Calculations with MACE-MPA-0+D3(BJ) in MACE, made for one candidate at a time, are used to identify which of 13 crystals that contain gallium has a shear modulus of 67.7 GPa, within 2.0 GPa.

The following table lists the volume per atom of each candidate, known from earlier calculations.

| candidate | structure | volume per atom (Å³) |
|---|---|---|
| LuGaO3 | R3c | 11.3 |
| AlGa2InS6 | Cm | 20.1 |
| Zn2AlGa2InO8 | C2/m | 11.0 |
| Zn2AlGa3O8 | R-3m | 10.4 |
| Ga3TeSe2 | Cm | 26.0 |
| Ga4SbAs2P | P3m1 | 23.7 |
| Zn3Al2GaTl3O12 | Cm | 12.2 |
| Ga2Se2S3 | C2/m | 22.7 |
| CaAl2Ga2O7 | P-1 | 13.1 |
| AlGaSe3 | R32 | 20.7 |
| AlGaIn2Te4 | P3m1 | 32.6 |
| AlGa5In2O12 | P1 | 11.4 |
| LuGa3O6 | R3 | 10.6 |

Among crystals that contain gallium, a larger volume per atom has mostly gone with a lower shear modulus in earlier results. The choice of candidate follows this.

The search starts with AlGa2InS6, whose shear modulus is found to be 31.5 GPa.

Since the result falls short of the target, the next candidate is Zn2AlGa3O8, with a smaller volume per atom of 10.4 Å³. Its result is 78.2 GPa.

Joining the last two results by a straight line gives a volume per atom of roughly 12.6 Å³ for the target. With a volume per atom of 12.2 Å³, Zn3Al2GaTl3O12 is the closest of those left, and its result is 46.1 GPa.

A straight line through the last two results places the target at a volume per atom of about 11.0 Å³. Of the remaining candidates, Zn2AlGa2InO8 comes closest (11.0 Å³), and it gives 73.7 GPa.

Too high a result leads to AlGa5In2O12, a candidate with a larger volume per atom (11.4 Å³). The calculation gives 61.7 GPa.

Because the last result is too low, LuGaO3 is chosen next for its smaller volume per atom, 11.3 Å³. It yields 68.5 GPa.

This crystal is therefore the one sought, and the search ends.